The strain along [100] under uniaxial stress is adjusted until the density of NiO (P4_2/mmc) lies within 0.007 g/cm³ of 6.688 g/cm³. Each run uses LDA as implemented in CP2K. The available runs cover the settings -2, -1, 0, +1 and +2 %. No other setting can be run.

The initial setting is -1 %. It gives 6.755 g/cm³. It is known that stretching a crystal usually lowers its density. With the current value too high, this fixes the side on which the next setting lies. The run at +1 % gave 6.687 g/cm³. The result meets the target of 6.688 g/cm³ within the tolerance. No further run is needed, and the search ends after two runs. Between the runs, the value 6.688 g/cm³ is crossed at about +0.97 %, according to interpolation.